# Search among crystals of space group Fm-3m that contain cobalt for a given density of states near the Fermi level

Target: a density of states near the Fermi level of 1.189 states/eV per atom within 0.040 states/eV per atom, among 9 crystals of space group Fm-3m that contain cobalt. Each candidate is calculated in turn with PBEsol in GPAW 26.7.0.

From previous calculations, the candidates have the following volumes per atom:

```
candidate  volume per atom (Å³)
AlCo3                    11.053
Sr2CoWO6                 12.143
Co7Pt                    11.193
K3CoF6                   16.622
CoCu3                    11.233
CoW3                     14.516
CoNi7                    10.428
Ba2CoMoO6                12.821
Sr2CoMoO6                11.988
```

The search is guided by earlier results for crystals of space group Fm-3m that contain cobalt: where the volume per atom is larger, the density of states near the Fermi level is mostly lower.

Starting with Sr2CoMoO6: density of states near the Fermi level 0.414 states/eV per atom. Since the result falls short, the next pick has a smaller volume per atom: CoNi7 at 10.428 Å³, yielding 1.543 states/eV per atom. By a straight line through the last two results, the target lies near a volume per atom of 10.917 Å³. AlCo3, at 11.053 Å³, comes nearest and gives 1.182 states/eV per atom. Close enough to 1.189 states/eV per atom, so this is the crystal sought.